## Candidate selection for a required density among crystals of space group P-3m1 that contain sulfur

Which of 13 crystals of space group P-3m1 that contain sulfur has a density of 7.18 g/cm³, within 0.10 g/cm³? Candidates are calculated one by one, using PET-OMat-S in UPET.

The mean atomic mass of each candidate is already known and is listed below.

| candidate | mean atomic mass (u) |
|---|---|
| TiCuS2 | 43.9 |
| SnPb2S3 | 104.9 |
| Pb3SeS2 | 127.4 |
| Sn3SeS2 | 83.2 |
| HgSnPb4S6 | 111.7 |
| MgPb2SeS2 | 97.0 |
| Bi2SbS3 | 106.0 |
| CrAuS2 | 78.3 |
| MgCd2Se2S | 73.2 |
| Ge3SeS2 | 60.2 |
| Sn2PbS3 | 90.1 |
| Ho2SO2 | 78.8 |
| Ti4BS2N | 35.1 |

The selection draws on earlier results for crystals of space group P-3m1 that contain sulfur, in which a higher mean atomic mass has mostly been accompanied by a higher density.

The first candidate is Ti4BS2N, with a density of 4.57 g/cm³. This is below the target, so a crystal with a higher mean atomic mass was chosen next: MgPb2SeS2, whose mean atomic mass is 97.0 u. It gives 6.51 g/cm³. The straight line through the two latest results meets the target at a mean atomic mass of about 118.4 u. Among the remaining crystals HgSnPb4S6, with 111.7 u, is closest, and its result is 7.20 g/cm³. The result lies within tolerance of the target of 7.18 g/cm³, so the search closes with this crystal.